### The minimum direct gap of crystals of space group P3m1 that contain carbon and the search for a wanted value

The question here is which of 13 crystals of space group P3m1 that contain carbon has a minimum direct gap of 0.66 eV, within 0.10 eV. The minimum direct gap is calculated with PBEsol in VASP 6.6.1, for one candidate at a time. Earlier calculations provide the volume per atom for every candidate, as collected below.

```
candidate	volume per atom (Å³)
AlSiCN	10.4
TiSi4C5	10.8
HfTi2SiC4	12.8
BaGeCO	17.3
Si3CO8	15.2
InSiCN	12.5
Si5PbC6	11.5
HfC	15.4
SrSnCO	18.6
TiHgCO	14.8
Hf2Si3C5	12.4
Sn5PbC6	16.3
GaSiCN	10.8
```

Earlier results for crystals of space group P3m1 that contain carbon show that those with a larger volume per atom mostly have a smaller minimum direct gap. This guides the choice among the candidates.

1. The first candidate is Hf2Si3C5, whose minimum direct gap comes out as 1.24 eV.
2. The value is above the target, and the next candidate is therefore HfTi2SiC4, whose volume per atom of 12.8 Å³ is larger. Its result is 0.83 eV.
3. This is too high, so a crystal with a larger volume per atom comes next: TiHgCO, whose volume per atom is 14.8 Å³. It gives 1.85 eV.
4. Contrary to the rule of thumb, TiHgCO takes the result further from the target, which shows that the volume per atom is not the only factor at work. We continue the search all the same. To bring the result down, a crystal with a larger volume per atom is chosen, namely BaGeCO at 17.3 Å³, and it yields 1.14 eV.
5. Since the result exceeds the target, we turn to a larger volume per atom and take SrSnCO, with 18.6 Å³, which gives 0.71 eV.

The value lies within the tolerance, so this is the crystal the search was meant to find.